Among 15 crystals of space group Cmcm that contain copper, a crystal with a volume per atom of 12.43 Å³, within 0.50 Å³, is sought. Calculations with SevenNet-l3i5 in SevenNet are carried out for one candidate after another.

The following table gives the known mean atomic mass of each candidate.

| candidate | mean atomic mass (u) |
|---|---|
| CuAgS | 67.8 |
| LiCuO | 28.8 |
| Cu2Se | 68.7 |
| SrCuBiO3 | 68.0 |
| Cu2Te | 84.9 |
| Co6Cu | 59.6 |
| SrCuBiSe3 | 99.5 |
| CuSeO4 | 34.4 |
| LaGdCuO4 | 60.5 |
| CsCu2Cl3 | 61.1 |
| Cu2S | 53.1 |
| SrCuBiS3 | 76.1 |
| Cu2O | 47.7 |
| Cu | 63.5 |
| InCuAu | 125.1 |

Earlier results for crystals of space group Cmcm that contain copper show that those with a higher mean atomic mass mostly have a larger volume per atom. This was used to guide the choice of candidates. For the first candidate, Cu2Te, a value of 21.25 Å³ is found. With the result too high, Cu2O is taken next, as its mean atomic mass of 47.7 u is lower. It gives 13.29 Å³. The straight line through the two latest results indicates a mean atomic mass of about 43.7 u. Among those left, CuSeO4, at 34.4 u, is nearest. It yields 12.67 Å³. The target of 12.43 Å³ is matched within the tolerance by this crystal, and the search was closed after three runs.